Among 8 crystals of space group I-4m2, we want the one whose band gap lies within 0.1 eV of 0.8 eV. We calculate the band gap for one candidate at a time with PBE+D3(BJ), using VASP 6.6.1. The structures used here were first relaxed with PBE. The tabulated values were then calculated on those fixed structures. The table below gives the known mean atomic mass of each candidate.

\begin{tabular}{lr}
\hline
candidate & mean atomic mass (u) \\
\hline
Si3GePb4C8 & 67.6 \\
In2BAs2P & 70.2 \\
Si4SnC5 & 29.1 \\
Cd5Te2SeS2 & 96.0 \\
SiGe3Pb4C8 & 73.2 \\
Zn5Se3S2 & 62.8 \\
Al2Ga3N5 & 33.3 \\
Al2BAs2P & 40.9 \\
\hline
\end{tabular}

Earlier results for crystals of space group I-4m2 show that those with a higher mean atomic mass mostly have a smaller band gap. We use this to guide the choice of the next candidate.

1. Starting with Zn5Se3S2, we obtain 1.4 eV.
2. To bring the value down toward the target, we try a higher mean atomic mass. SiGe3Pb4C8, at 73.2 u, gives 0.5 eV.
3. The last two results, joined by a straight line, indicate a mean atomic mass of about 69.7 u. The next candidate is therefore In2BAs2P, whose mean atomic mass of 70.2 u is closest, and the calculation gives 0.0 eV.
4. In2BAs2P went the wrong way, contrary to the rule of thumb. Clearly the mean atomic mass does not decide everything here, and we carry on. Since the value is too low, the next choice is Si3GePb4C8, whose mean atomic mass of 67.6 u is lower. It yields 0.8 eV.

That result is within the tolerance, so this crystal is the one sought.